Which of 11 films that contain antimony has an electron affinity of 3.618 eV, within 0.010 eV? Candidates are calculated one after another with PBE in SIESTA. The crystal structures were relaxed with PBEsol before these calculations. For each candidate, the band gap from previous calculations is shown in the table below.

| candidate | crystal structure | film | band gap (eV) |
|---|---|---|---|
| Ga2SbP(11-20) | P3m1 | 8.1 Å | 1.1 |
| AlIn2Sb2As(11-20) | P3m1 | 8.8 Å | 0.9 |
| Al2Ga2InSb5(11-20) | R3m | 8.8 Å | 0.7 |
| CaMg2Sb2(0001) | P-3m1 | 7.5 Å | 1.5 |
| In3SbAsP(11-20) | P3m1 | 8.7 Å | 1.1 |
| GeSb2Te2Se2(0001) | R-3m | 13.0 Å | 0.5 |
| Al6SbAs5(10-10) | P31m | 18.3 Å | 1.4 |
| GaSb(110) | zinc blende | 4.3 Å | 1.0 |
| AlGa4Sb5(11-20) | R3m | 8.7 Å | 0.7 |
| AlGa4SbAs4(010) | Cm | 4.1 Å | 1.6 |
| In2SbAs(11-20) | R3m | 8.9 Å | 0.9 |

Earlier results for films that contain antimony show that those with a larger band gap mostly have a smaller electron affinity. This is used to guide the choice of candidates.

1. First, In2SbAs(11-20) is calculated. Its electron affinity is 3.739 eV.
2. This is too high, so a crystal with a larger band gap is taken next: GaSb(110), with 1.0 eV. It gives 3.613 eV.

The search among the crystals ends here, since this one fulfils the condition.